**Workflow record: maximum zone-centre phonon frequency without LO shift of Y2InN3 (P-3m1) controlled by pressure**

The question was which pressure gave Y2InN3 (P-3m1) a maximum zone-centre phonon frequency without LO shift of 561.5 cm⁻¹, within 2.0 cm⁻¹. It was answered with calculations using PBEsol in the unnamed code. Calculations could be carried out only at 0, 5, 10 and 15 GPa.

At 15 GPa, the first run gave 609.5 cm⁻¹.

A value that was too high came from the first run, which had used the setting at the end of the range. The search therefore continued with 10 GPa on the only side left, and this run gave 594.7 cm⁻¹.

A straight line through the last two runs reached the target at about −1.2 GPa. The nearest setting available was 0 GPa, which gave 560.6 cm⁻¹.

With the result within the tolerance around the target of 561.5 cm⁻¹, the search was complete after three runs.